Finding, among crystals that contain germanium, a crystal that meets a required bulk modulus

The question here is which of 16 crystals that contain germanium has a bulk modulus of 192.20 GPa, within 6.00 GPa. The bulk modulus is calculated with MACE-MPA-0 in MACE, for one candidate at a time. The volume per atom of each candidate is already known from earlier calculations and is listed in the following table.

```
candidate     structure  volume per atom (Å³)
Zn2GeO4           I-42d                 12.65
CaGe2              R-3m                 24.05
BaCu2GeO4         P-3m1                 16.85
Si2GeSnO8            P1                 17.70
Ta2Mo2Si5Ge3       Amm2                 14.57
Si2Ge2SnPb           Cm                 26.64
HfGeN2           P4/mmm                 11.89
VCo3Si3Ge            R3                 11.79
Zr2GeSnO8         I-42m                 11.27
Si4Ge2SnC            Cm                 20.06
SiGe2SnO8          Imm2                  9.96
Zn4Si3GeN8           P1                 10.93
CoNi2SiGe5         Imm2                 15.33
ZrNbGe2O6          Amm2                 14.53
Si4Ge7Sn             Cm                 23.29
PtIr7SiGe7           Cm                 15.84
```

Earlier results for crystals that contain germanium show that those with a larger volume per atom mostly have a lower bulk modulus. This guides the choice among the candidates. Taking CoNi2SiGe5 as the first candidate, we obtain a bulk modulus of 125.67 GPa. Since the result falls short of the target, we turn to a smaller volume per atom and take SiGe2SnO8, with 9.96 Å³, which gives 211.29 GPa. Taking the last two results as lying on a straight line, one expects the target near a volume per atom of 11.16 Å³. We therefore calculate Zr2GeSnO8, whose volume per atom of 11.27 Å³ is the closest left, and obtain 205.22 GPa. A linear estimate through the last two points gives a volume per atom of about 14.08 Å³ for the target. The remaining candidate closest to this is ZrNbGe2O6, with 14.53 Å³, and the calculation gives 80.44 GPa. The last two results, read as a straight line, place the target at a volume per atom of about 11.61 Å³. This points to VCo3Si3Ge, the nearest of the remaining candidates at 11.79 Å³, which gives 194.20 GPa. That agrees with 192.20 GPa within the tolerance, so this crystal is the one we were looking for.